The objective is to find, among 11 crystals of space group R3m, a crystal whose c-axis thermal expansion coefficient at 300 K is 0.93 ×10⁻⁶/K within 0.20 ×10⁻⁶/K. Each candidate is calculated separately with PET-OMAD-S in UPET.

The following table summarises the shear modulus of the candidates, taken from earlier calculations.

| candidate | shear modulus (GPa) |
|---|---|
| Si3Sn | 34 |
| SnTe | 22 |
| AlGa3P4 | 44 |
| GaBAs2 | 53 |
| InBPN | 64 |
| ZnBeS2 | 44 |
| AlGa3Sb4 | 27 |
| ZnBeTeSe | 33 |
| Ga2PN | 56 |
| GeTe | 28 |
| B2SbAs | 83 |

Previous results for crystals of space group R3m suggest that a higher shear modulus is mostly accompanied by a smaller c-axis thermal expansion coefficient at 300 K. The next candidate is chosen on this basis. Starting with ZnBeS2, the calculation yields a c-axis thermal expansion coefficient at 300 K of 5.27 ×10⁻⁶/K. To lower the result, the next crystal has a higher shear modulus: InBPN, at 64 GPa. Its calculation gives 0.51 ×10⁻⁶/K. Using a linear estimate from the last two results, the target corresponds to a shear modulus of about 62 GPa. Ga2PN is closest with 56 GPa, and its calculation yields 0.95 ×10⁻⁶/K. The crystal sought has thus been found after three runs.